Tuning the static permittivity of Cs2LiBiBr6 (Fm-3m) by adjusting the strain along [111] under uniaxial stress

We want to find the strain along [111] under uniaxial stress at which Cs2LiBiBr6 (Fm-3m) has a static permittivity of 16.18, allowing a tolerance of 0.04. The calculations use PBEsol in VASP 6.6.1. We were able to run the calculations at -1, -0.5, 0, +0.5 and +1 %, and at no other settings.

At +0.5 %, the starting point, the result is 16.63. The value is above the target. Since one run alone does not indicate the direction, we try −0.5 %, which gives 16.20. The result is close enough to the target of 16.18, and the search stops after two runs.